## Finding a crystal with a given volume per atom among crystals of space group P4/mmm

This study searches among 12 crystals of space group P4/mmm for one with a volume per atom of 13.8 Å³, to within 0.5 Å³, calculating candidates one by one with PBEsol in VASP. For all candidates, the mean atomic mass is known in advance, as shown below.

| candidate | mean atomic mass (u) |
|---|---|
| NbCu | 78.2 |
| Ti2TaMo3 | 94.1 |
| LuAl2BiO6 | 53.4 |
| HfTaRu4Si4 | 87.6 |
| ScInN2 | 46.9 |
| Sr6SbPN2 | 70.6 |
| La2In8Co | 114.1 |
| Ba2HgPdO4 | 80.7 |
| Co2Pd | 74.8 |
| MnFe5Co2Ni2 | 56.9 |
| BaSr2Hf3O9 | 66.1 |
| Mg2ZnPt | 77.3 |

Previous work on crystals of space group P4/mmm indicates that a higher mean atomic mass usually accompanies a larger volume per atom. This relation helps decide which candidate to try next.

The search starts with MnFe5Co2Ni2. Its calculated volume per atom is 10.9 Å³. The value is below the target. The next candidate therefore has a higher mean atomic mass: BaSr2Hf3O9, at 66.1 u, gives 13.9 Å³. Its result matches the target of 13.8 Å³ within the tolerance, so the search stops after two runs with this crystal.